### Search among films that contain gallium for a crystal with a given work function

Among 11 films that contain gallium, we look for one with a work function of 3.99 eV within 0.02 eV, calculating candidates one at a time with PBE in VASP. The table lists the mean nearest-neighbour distance of each candidate from previous calculations.

| candidate | crystal structure | film | mean nearest-neighbour distance (Å) |
|---|---|---|---|
| Ga3Sn(010) | Cm | 10.5 Å | 2.59 |
| YGa2(11-20) | P6/mmm | 10.6 Å | 2.72 |
| La3ZnAl2Ga3(100) | – | 13 Å, Zn at the surface | 2.85 |
| GaNi2As(100) | Pmn2_1 | 3.5 Å | 2.35 |
| CaGa2Sb2(11-20) | R-3m | 6.5 Å | 2.70 |
| GaRu2P(001) | P2_1 | 9.7 Å | 2.37 |
| Ga2Au(111) | – | 7 Å, Ga at the surface | 2.67 |
| GaAlSb2(010) | Cm | 8.4 Å | 2.76 |
| Ga2Ni3Sb2(110) | C2/m | 7.3 Å | 2.40 |
| GaIr2Pb(11-20) | P-6m2 | 7.9 Å | 2.55 |
| GaInPt(110) | half-Heusler | 8.8 Å | 2.62 |

Since earlier results for films that contain gallium show that a larger mean nearest-neighbour distance mostly goes with a smaller work function, the choice follows this trend.

We start with Ga2Ni3Sb2(110), whose work function comes out as 4.41 eV.

Since the result is too high, we turn to a larger mean nearest-neighbour distance and take Ga3Sn(010) (2.59 Å). It gives 4.00 eV.

This is the crystal sought, and the search ends.